This memo describes a search for the biaxial strain in the (001) plane at which MgCu2O3 (Pmmn) has an in-plane stress of 7.766 GPa, within 0.800 GPa. Each run is a calculation with PBEsol in VASP 6.6.1. Runs are possible at -3, -1.5, +1.5 and +3 % and at no other setting.

A first run at -1.5 % gives -4.030 GPa.

With the result too low, the choice of the next setting follows from the fact that more stretching needs more tensile stress. Running +1.5 % gives 3.786 GPa.

A straight line through the last two runs reaches the target at about +3.0 %. The nearest available setting is +3 %, which gives 7.365 GPa.

The value falls within the tolerance of the target, which completes the search in three runs.